Identifying, among crystals of space group R3m that contain sulfur, a crystal with a given minimum direct gap

Which of 11 crystals of space group R3m that contain sulfur comes to a minimum direct gap of 0.483 eV, within 0.060 eV, was determined through successive r2SCAN calculations in the unnamed code, one candidate per run.

For each candidate, the mean nearest-neighbour distance had already been calculated. These values are as follows.

```
candidate   mean nearest-neighbour distance (Å)
ZnBe3Te2S2                                 2.28
Cu3TeS3Cl                                  2.31
Zn5Se4S                                    2.41
Hf4SeS7                                    2.56
TiZnCS                                     2.03
ZnHgSeS                                    2.42
CuCSN                                      1.47
SnPbTeS                                    2.98
Zn3CdSe2S2                                 2.39
Zn5TeSeS3                                  2.38
Zn3Hg2SeS4                                 2.41
```

Among crystals of space group R3m that contain sulfur, a larger mean nearest-neighbour distance has in earlier results mostly gone with a smaller minimum direct gap, which served as a guide in choosing the next candidate.

1. The search begins with ZnHgSeS, which gives 0.613 eV.
2. As the value is above the target, Hf4SeS7 is chosen next for its larger mean nearest-neighbour distance of 2.56 Å, and it gives 0.826 eV.
3. The value for Hf4SeS7 departs from the expected trend, and the mean nearest-neighbour distance is therefore not all that counts. Since the value exceeds the target, the next candidate is SnPbTeS, whose mean nearest-neighbour distance is larger at 2.98 Å. Its result is 0.521 eV.

This crystal is therefore the one that was sought, and the search ended there.